# Comparing crystals of space group I-42m against a target band gap

Which of 13 crystals of space group I-42m has a band gap of 2.01 eV, within 0.20 eV? The band gap is calculated for one candidate at a time, with LAK in VASP. The structures used here come from an earlier relaxation with PBEsol. Already available for all candidates is the mean atomic mass, shown in the table.

| candidate | mean atomic mass (u) |
|---|---|
| VAu4O4 | 100.3 |
| SrCaZr2O6 | 40.6 |
| ZrHf3Se8 | 104.9 |
| Al4Bi2SbP | 84.8 |
| LiAg2PS4 | 47.7 |
| NaLaTi2O6 | 35.4 |
| CaLi2PbO4 | 40.6 |
| MnIn2PbTe4 | 125.3 |
| Ga4Bi2SbP | 106.2 |
| NaAg2PS4 | 49.7 |
| Si5Sn3 | 62.1 |
| KAg2PS4 | 51.8 |
| K3TaO8 | 35.5 |

The choice here is guided by earlier results for crystals of space group I-42m: a higher mean atomic mass mostly comes with a smaller band gap.

1. The search begins with ZrHf3Se8. Its band gap is 1.10 eV.
2. Too low. A lower mean atomic mass should help, so VAu4O4 (100.3 u) comes next and yields 0.00 eV.
3. The result for VAu4O4 moved away from the target, against the rule of thumb, so the mean atomic mass does not account for everything. The search goes on. To bring the value up, the search moves to a lower mean atomic mass. With 62.1 u, Si5Sn3 is chosen, and it gives 0.00 eV.
4. To bring the value up, the search moves to a lower mean atomic mass. With 35.4 u, NaLaTi2O6 is chosen, and it gives 2.73 eV.
5. Too high. A higher mean atomic mass should help, so NaAg2PS4 (49.7 u) comes next and yields 2.35 eV.
6. A linear estimate from the last two results places the target near a mean atomic mass of 62.5 u. The closest remaining candidate is KAg2PS4 (51.8 u), which yields 2.09 eV.

This is the crystal that was sought, and no further candidates need to be checked.